## Screening crystals that contain cadmium for a given mean nearest-neighbour distance

Among 12 crystals that contain cadmium, which reaches a mean nearest-neighbour distance of 2.67 Å to within 0.03 Å? Calculations with UPET at the PET-OMat-S level, one crystal at a time, decide it.

Candidates and their mean atomic mass, known beforehand:

```
candidate           mean atomic mass (u)
AlGaCdTe2S2 (C2)                   75.49
TaGaCd2As4 (Pmm2)                  96.90
HfCdN2 (I4_1/amd)                  79.73
SrCdO2 (P4/mmm)                    58.01
Cd5Hg2S7 (R3m)                     84.83
CdSnAs2 (P-4m2)                    95.24
MgCd3 (P6_3/mmc)                   90.38
Zn5CdSeS5 (P3m1)                   56.55
Li2Cd2AsN (R3m)                    54.60
KNbCdWO6 (F-43m)                   52.42
Zn4CdAu2Pd (R-3m)                 109.29
Cd2Pb2Te3Se (Pmmm)                137.62
```

For crystals that contain cadmium, earlier results mostly pair a higher mean atomic mass with a larger mean nearest-neighbour distance, and this guides the search. First up is HfCdN2: 2.22 Å. Too low. Next is Zn4CdAu2Pd, with the higher mean atomic mass of 109.29 u, giving 2.68 Å. The target, 2.67 Å, is met within tolerance, so the search ends with this crystal after two runs.